Below, the biaxial strain in the (0001) plane is varied for NbWS4 (P-6m2) until its density lies within 0.010 g/cm³ of 6.328 g/cm³. The calculations were done in SIESTA 5.4.2 with LDA. Calculations are available only at the following settings: -1, -0.5, 0, +0.5 and +1 %.

At +1 %, the first run gives 6.274 g/cm³. We know that stretching a crystal usually lowers its density. With the value too low, the next run uses +0.5 % and gives 6.327 g/cm³. The run at +0.5 % gives 6.327 g/cm³ and meets the target of 6.328 g/cm³. In total we needed two runs.